Goal: among 13 crystals of three elements, find one whose minimum direct gap is 2.4 eV within 0.2 eV. Calculations use HSE06 in the unnamed plane-wave code, one crystal at a time.

Earlier calculations provide the following values of mean nearest-neighbour distance for the candidates.

```
candidate  structure  mean nearest-neighbour distance (Å)
Zn5Te2Se3        R3m                                 2.50
ScCuSe2        I-42d                                 2.50
SrZn2O3         Cmmm                                 2.04
Ba2HfSe4      I4/mmm                                 2.78
ScIn3N4        P-43m                                 2.12
MgZrO3          Imma                                 2.03
Ba2SrS3         Immm                                 3.10
ScTiO3        Pmn2_1                                 2.05
Al4GaN5         R-3m                                 2.03
MgCdSe2        P-4m2                                 2.60
HfGeO4        I4_1/a                                 1.83
CdCN2           R-3m                                 1.51
Zn6SeS5        P-62m                                 2.51
```

Earlier results for crystals of three elements show that a larger mean nearest-neighbour distance mostly goes with a smaller minimum direct gap. This guides the choice.

1. The first candidate is HfGeO4. Its minimum direct gap comes out as 6.4 eV.
2. The value is above the target. We move to a larger mean nearest-neighbour distance and try Ba2HfSe4 (2.78 Å), which gives 1.4 eV.
3. A straight line through the last two results puts the target at a mean nearest-neighbour distance of about 2.59 Å. Of the remaining crystals, MgCdSe2 comes nearest (2.60 Å). It gives 2.4 eV.

So MgCdSe2 is the answer, with 2.4 eV. It took three runs.